Which of 9 crystals of space group Cm has a minimum direct gap of 1.7 eV, within 0.1 eV? The minimum direct gap is calculated with PBE+D3(BJ) in VASP 6.6.1, one candidate at a time. The crystal structures were relaxed beforehand with PBEsol, a different method from the one used for these values. Below, the candidates are listed with their known mean atomic masses.

```
candidate   mean atomic mass (u)
AlGaIn2As4                 78.25
MgCd2HgTe4                120.01
Ga4AsP3                    55.84
Ga3InP4                    55.99
In4AsP3                    78.39
CdSn5O6                    66.83
AlIn3P4                    61.92
MgCd3Te4                  108.99
Al4AsP3                    34.47
```

Earlier results for crystals of space group Cm show that those with a higher mean atomic mass mostly have a smaller minimum direct gap. This guides the choice of the next candidate.

The search begins with AlIn3P4, whose minimum direct gap is 1.2 eV.

Since the value lies below the target, we take Al4AsP3, whose mean atomic mass is lower at 34.47 u. Its result is 1.7 eV.

Since this lies within the tolerance, the search ends with this crystal.